How the uniaxial stress of TaAl3 (I4/mmm) depends on strain along [001] under uniaxial stress: status of the search

For TaAl3 (I4/mmm), I want to know at which strain along [001] under uniaxial stress the uniaxial stress equals 4.998 GPa to within 0.500 GPa. I run SIESTA 5.4.2 with vdW-DF-C09 at a series of settings to find out. I have set up calculations at -2, -1, +1 and +2 % only. Settings between these values are not possible.

At +1 % I get 2.620 GPa.

The value so far was too low. Since more stretching needs more tensile stress, I moved to +2 %, on the side this points to, and obtained 5.085 GPa. That is close enough to the target of 4.998 GPa, and the search ends here.